The question here is which of 12 crystals that contain cadmium reaches a longitudinal speed of sound of 5.06 km/s, give or take 0.20 km/s. We calculated the longitudinal speed of sound one candidate at a time, using MACE-MPA-0 in MACE 0.3.16.

The known mean atomic mass values of the candidates are these:

| candidate | mean atomic mass (u) |
|---|---|
| ZnCdSiGeO6 (Pc) | 37.45 |
| Zn5CdSe4S2 (R3) | 68.28 |
| Mg3Zn2CdSe6 (P3m1) | 65.83 |
| Sc4ZnCdO8 (F-43m) | 34.69 |
| Cd6TeSe5 (Cm) | 99.74 |
| MnCd2SiO6 (Fm-3m) | 40.38 |
| SrCd2P2 (P-3m1) | 74.88 |
| TaCd2SbAs4 (Pmm2) | 103.40 |
| Mg2ZnCdSe4 (I-42m) | 67.79 |
| ZnCdSn2As4 (I-4) | 89.36 |
| MgZnCd2O4 (P1) | 47.31 |
| CdHg2Te3 (P3m1) | 149.40 |

For crystals that contain cadmium, a higher mean atomic mass usually goes along with a lower longitudinal speed of sound, based on earlier results. This helped us choose the next candidate.

The first candidate is MnCd2SiO6, and its longitudinal speed of sound comes out as 6.32 km/s. Since this is too high, the next candidate should have a higher mean atomic mass. We chose Zn5CdSe4S2 (68.28 u) and got 4.28 km/s. Drawing a straight line through the two latest results, we expect the target near a mean atomic mass of 57.61 u. The closest remaining candidate is Mg3Zn2CdSe6 at 65.83 u, which gives 4.19 km/s. For Mg3Zn2CdSe6, the result moved away from the target, against the rule of thumb, so the mean atomic mass is not all that counts. We carried on with the search. Since the result falls short of the target, I choose MgZnCd2O4, with a lower mean atomic mass of 47.31 u. It yields 5.09 km/s. This crystal fits the target of 5.06 km/s, and the search ends after four runs.